## Reaching a chosen volume per atom in Ta2WMoS8 (P3m1) by adjusting the biaxial strain in the (0001) plane

This work finds, by PBE+D3(BJ) calculations with VASP, the biaxial strain in the (0001) plane for which the volume per atom of Ta2WMoS8 (P3m1) equals 17.77 Å³ to within 0.02 Å³. Runs are available at -1.5, -1, -0.5 and 0 % and at no intermediate values.

The first run, at 0 %, gives 18.08 Å³.

Physical reasoning sets the next step: stretching a crystal usually gives it more volume. As the value is too high, the search continues at -0.5 % and obtains 17.92 Å³.

A straight line through the last two runs reaches the target near -0.97 %. The nearest available setting, -1 %, gives 17.76 Å³.

Since this matches the target of 17.77 Å³ within the tolerance, no further runs are needed.

In order of execution, the calculations discussed above are as follows.

| strain (%) | volume per atom (Å³) |
|---|---|
| 0 | 18.08 |
| -0.5 | 17.92 |
| -1 | 17.76 |